Finding the isotropic strain that gives KMgF3 (cubic perovskite) a chosen energy above the undeformed crystal

We want the isotropic strain that brings the energy above the undeformed crystal of KMgF3 (cubic perovskite) to 14 meV/atom, to within 1 meV/atom. Calculations with PBE in the unnamed code are used to find it. Runs are limited to +0.6, +1.2, +1.8, +2.4 and +3 %, and no other setting can be chosen.

A first run at +3 % yields 20 meV/atom. The current value is too high. Since the energy rises as the crystal is deformed further, the next setting has to lie on the side that corrects this, which is +2.4 %. It gives 13 meV/atom. The result is within the tolerance, which ends the search.